The goal is a volume per atom of 12.64 Å³, within 0.50 Å³, among 9 crystals that contain tin. The candidates are calculated one by one with r2SCAN in VASP 6.6.1. For guidance, the table below gives the known mean atomic mass of each candidate.

\begin{tabular}{lrr}
\hline
candidate & structure & mean atomic mass (u) \\
\hline
Cu2AgPd3Sn2 & Pm & 98.96 \\
Si2Ge3Sn & Cc & 65.46 \\
Zn2SiSnO6 & P2\_1/c & 37.35 \\
Sr3HfSnO7 & I4mm & 56.00 \\
ZnSnN2 & Pna2\_1 & 53.03 \\
HfSnPb2O6 & P4mm & 80.76 \\
SrSnO3 & Imma & 50.87 \\
SnPb3Se4 & P4/mmm & 132.02 \\
Li8TiSnO8 & Amm2 & 19.45 \\
\hline
\end{tabular}

Among crystals that contain tin, a higher mean atomic mass has mostly gone together with a larger volume per atom in earlier results. We use this to choose the next candidate.

1. The search begins with Zn2SiSnO6, at 9.61 Å³.
2. Below target. A candidate with a higher mean atomic mass is taken: ZnSnN2, mean atomic mass = 53.03 u, giving 13.51 Å³.
3. Fitting a straight line through the two most recent results gives a mean atomic mass of about 49.53 u, and the nearest remaining candidate, SrSnO3 at 50.87 u, yields 13.34 Å³.

The search ends here without a match. Going by the results so far and the rule that guided the search, the crystal we are after should have a mean atomic mass between 37.35 u and 50.87 u, but none of the candidates we have not yet tried falls in that range. The closest result came from SrSnO3, at 13.34 Å³.